Calculations with VASP, using PBEsol, are performed candidate by candidate in order to find which of 15 crystals with the bcc structure has an elastic constant C12 of 119 GPa, within 7 GPa.

The mean nearest-neighbour distance of every candidate is already known from previous calculations. The values are as follows.

```
candidate  mean nearest-neighbour distance (Å)
Sn                                       3.239
Tl                                       3.335
Cs                                       5.203
Zr                                       3.049
K                                        4.516
Sc                                       3.142
Ag                                       2.792
Ti                                       2.777
Ta                                       2.841
Cu                                       2.455
Au                                       2.806
Mo                                       2.712
V                                        2.562
Rb                                       4.817
Ca                                       3.743
```

Among crystals with the bcc structure, a larger mean nearest-neighbour distance has generally gone together with a lower elastic constant C12 in earlier results. The search makes use of this. For Sc, the first crystal calculated, the elastic constant C12 is 57 GPa. This is too low, so a crystal with a smaller mean nearest-neighbour distance is taken next: Cu, whose mean nearest-neighbour distance is 2.455 Å. It gives 168 GPa. The two most recent results, taken as lying on a straight line, indicate a mean nearest-neighbour distance of approximately 2.758 Å. Ti, with 2.777 Å, is closest to this and yields 120 GPa. This crystal therefore meets the requirement, and the search is complete.